This search looks for the pressure at which the volume per atom of KCdF3 (cubic perovskite) equals 16.068 Å³ within 0.100 Å³. Each run is a SevenNet-l3i5+D3(BJ) calculation in SevenNet 0.13.0. The workflow only runs at a fixed set of settings, so I can choose among 0, 3, 6 and 12 GPa and no other values.

The run at 0 GPa comes first and gives 17.492 Å³.

So far the result has been too high. Pressure lowers the volume per atom, which is why I chose 6 GPa for the next run. The result was 16.137 Å³.

The value is within the tolerance, which completes the search in two runs.